Which of 14 crystals that contain oxygen has an effective electron mass of 1.911 mₑ, within a tolerance of 0.060 mₑ? To answer this, the effective electron mass is computed for each candidate in turn with r2SCAN+rVV10 in VASP. Structural relaxation preceded these calculations and was performed with r2SCAN.

The band gaps of the candidates are known from previous calculations and are given below.

| candidate | structure | band gap (eV) |
|---|---|---|
| HfSi2GeO8 | P3m1 | 4.6 |
| ZrGeO4 | Pmmm | 1.6 |
| ZnGeO2 | R-3m | 0.6 |
| ScGaO3 | R32 | 4.5 |
| SiGeSnO6 | P1 | 3.7 |
| Nb2O5 | Pmmn | 2.7 |
| Sc3GaO6 | R3 | 4.9 |
| KHf2AlO6 | Amm2 | 3.2 |
| ZrSnPb2O6 | P4/mmm | 2.8 |
| La2YAlO6 | C2/m | 4.4 |
| Zr3HfO8 | P1 | 4.4 |
| NaZr2BiO6 | R3 | 3.7 |
| HfSiGe2O8 | Pm | 2.5 |
| Sr4Sb2O | I4/mmm | 1.3 |

Prior results for crystals that contain oxygen suggest that the effective electron mass is mostly larger where the band gap is larger, and the search makes use of this relation.

For ZrGeO4, the first candidate, the effective electron mass is found to be 0.313 mₑ.

This result is too low, so a crystal with a larger band gap is taken next: Sc3GaO6, whose band gap is 4.9 eV. It gives 1.876 mₑ.

Accordingly, this is the crystal sought, and no further candidates need to be examined.